This search concerns TiNb2CN2 (P3m1) and its uniaxial stress. The target is −6.160 GPa, with a tolerance of 0.900 GPa. The setting to vary is the strain along [11-20] under uniaxial stress, and the runs use PBEsol in VASP 6.6.1. Calculations are available only at -2.4, -1.2, +1.2 and +2.4 %.

We begin with a run at +1.2 %. This gives 4.054 GPa.

The last value was too high. It is known that more stretching needs more tensile stress. We therefore try −1.2 %. With this setting the result is −3.901 GPa.

A straight line through the last two runs reaches the target at about −1.9 %. The nearest available setting is −2.4 %. It gives −8.550 GPa.

No available setting meets the target. The results for −2.4 % and −1.2 % lie on either side of −6.160 GPa. Both miss the tolerance. The closest is −1.2 %, which gives −3.901 GPa. Straight-line interpolation puts the target at about −1.8 %.